# Identifying a crystal with a set mean nearest-neighbour distance among crystals that contain nickel

One at a time, 12 crystals that contain nickel are calculated with r2SCAN in VASP until one gives a mean nearest-neighbour distance of 2.483 Å within 0.010 Å.

For every candidate, mean atomic mass is known in advance:

```
candidate    structure  mean atomic mass (u)
Ni4Si3Ge          Pmm2                    49
Mn4Ga5Ni        P4/mmm                    63
Fe3Co2Ni         P-3m1                    57
NiCu4AgBi2          Pm                   105
Fe3CoNiPt         P4mm                    80
TaNi3            Fm-3m                    89
Al2Ni             C2/m                    38
Ni2IrSi6        I4/mmm                    53
BaZrNi2Sb2         R3m                    98
Mg2Co3Ni3C2       Pmmm                    43
Ni3IrRu4          Fmm2                    97
HfCoNiSi2         Cmme                    70
```

Guided by earlier results for crystals that contain nickel, in which a higher mean atomic mass mostly accompanies a larger mean nearest-neighbour distance, the search picks candidates accordingly.

Starting with Ni2IrSi6 yields 2.353 Å.

A higher mean atomic mass is needed, and HfCoNiSi2 (70 u) is calculated next, returning 2.350 Å.

With HfCoNiSi2, the rule of thumb based on mean atomic mass fails, and the result moves away from the target. The search continues. Since the value is too low, TaNi3 is tried next, having a higher mean atomic mass of 89 u. It yields 2.513 Å.

The linear estimate for mean atomic mass is about 86 u. Of the remaining candidates, Fe3CoNiPt (80 u) is nearest and returns 2.486 Å.

The result matches the target of 2.483 Å, so this crystal is the one sought.